### Finding a crystal with the wanted mean nearest-neighbour distance among crystals of three elements

Using PET-OMat-S in UPET, I went through 10 crystals of three elements one at a time to find one with a mean nearest-neighbour distance of 2.4973 Å, allowing 0.0400 Å. The table below gives the known mean atomic mass of each candidate.

```
candidate         mean atomic mass (u)
Cs2PtI6 (Fm-3m)                  135.8
Ba3SbN (Pm-3m)                   109.6
Ca2PBr (R-3m)                     47.8
Co2CuAg (P2/m)                    72.3
Si4PbC5 (Cm)                      38.0
Al4CoCu (P4/mmm)                  38.4
TaVNi6 (P2_1/m)                   73.0
ZrFe2O4 (spinel)                  38.1
CdPbSe2 (I4/mcm)                 119.4
ZrTa2N3 (P-6)                     82.5
```

Earlier results for crystals of three elements showed that those with a higher mean atomic mass mostly had a larger mean nearest-neighbour distance, so I used that to guide the choice.

1. The search began with Si4PbC5, for which I got 1.9204 Å.
2. Since the value was too low, I went for TaVNi6, with a higher mean atomic mass of 73.0 u. It came out at 2.4934 Å.

That was within the tolerance of the target, so this crystal was the one I was looking for.